## Matching a wanted mean nearest-neighbour distance among crystals of space group I4mm

Which of 9 crystals of space group I4mm has a mean nearest-neighbour distance of 2.8031 Å, within 0.0300 Å? We calculate the mean nearest-neighbour distance of one candidate at a time with LDA in the unnamed plane-wave code.

For each candidate, the table lists the mean atomic mass, which is known beforehand.

```
candidate    mean atomic mass (u)
Cs2TiIBrCl4                    74
InBiTeO2                       97
InBiSeO2                       87
WSnO5                          55
Cs2TiI5Br                     114
Al6CoCuMo                      42
InBiSO2                        78
Cs2SnI5Br                     122
K2TaNbO6                       45
```

For crystals of space group I4mm, earlier results link the two properties: where the mean atomic mass is higher, the mean nearest-neighbour distance is mostly larger too. That pattern steers the search.

We begin with InBiSeO2, which gives 2.3805 Å. The result falls short. The next candidate, Cs2SnI5Br, has a higher mean atomic mass of 122 u and yields 3.0387 Å. The last two results, joined by a straight line, suggest a mean atomic mass of about 109 u. Among those left, Cs2TiI5Br (114 u) fits best. Its result is 2.9162 Å. That is too high, so we pick a crystal with a lower mean atomic mass: InBiTeO2, with 97 u. It gives 2.4252 Å. After four runs, the search ends without a match. The results so far and the rule that guides the search put the mean atomic mass of the wanted crystal between 97 u and 114 u, yet none of the untried candidates falls in that range. The closest result belongs to Cs2TiI5Br, at 2.9162 Å.